**Which of the crystals that contain zinc has the wanted phonon-limited hole mobility at 300 K**

I looked for a crystal among 8 crystals that contain zinc whose phonon-limited hole mobility at 300 K is 32.2 cm²/(V s), allowing 4.0 cm²/(V s) either way, using r2SCAN in VASP 6.6.1 on one candidate at a time. Mobilities combine HSE06 bands (VASP) with GGA electron–phonon couplings (Quantum ESPRESSO). For reference, here is the effective hole mass of every candidate from earlier calculations.

| candidate | structure | hole mass (mₑ) |
|---|---|---|
| ZnBeTe2 | P3m1 | 0.33 |
| ZnTe | zinc blende | 0.23 |
| MgZnS2 | R3m | 0.51 |
| MgZnSe2 | R3m | 0.38 |
| ZnBeS2 | I-42d | 0.63 |
| ZnAlAsSe | R3m | 0.28 |
| ZnMoN2 | P6_3/mmc | 0.80 |
| ZnCdTe2 | P3m1 | 0.26 |

For crystals that contain zinc, earlier results suggest that the phonon-limited hole mobility at 300 K is mostly lower when the effective hole mass is larger. I pick the next candidate with this in mind.

I start with ZnTe, which gives 143.8 cm²/(V s).

To bring the value down I go to a larger effective hole mass: MgZnS2 at 0.51 mₑ gives 20.8 cm²/(V s).

The result is too low. Next is MgZnSe2, whose effective hole mass is smaller at 0.38 mₑ, and it gives 33.5 cm²/(V s).

This is the crystal I was looking for.